Calculations with PBEsol in Quantum ESPRESSO 7.5 are used to find the strain along [0001] under uniaxial stress at which ScGaO3 (P6_3/mmc) attains a band gap of 2.93 eV, to within 0.01 eV. Calculations are available only at the settings -2, -1, 0, +1 and +2 %.

The search begins at 0 %, where the result is 2.86 eV.
As the value falls short of the target and the direction of change is not yet known, a further run at +1 % is made. It yields 2.81 eV.
Following a straight line through the two latest results leads to about -1.4 %. The nearest setting, -1 %, produces 2.89 eV.
The last two runs, joined by a straight line, point to roughly -2.0 %. At -2 %, the closest setting that can be used, the result is 2.93 eV.
This is within the tolerance, and the search ends after four runs.

All runs described above appear in the table below, in the order of their execution.

```
strain (%)	band gap (eV)
0	2.86
1	2.81
-1	2.89
-2	2.93
```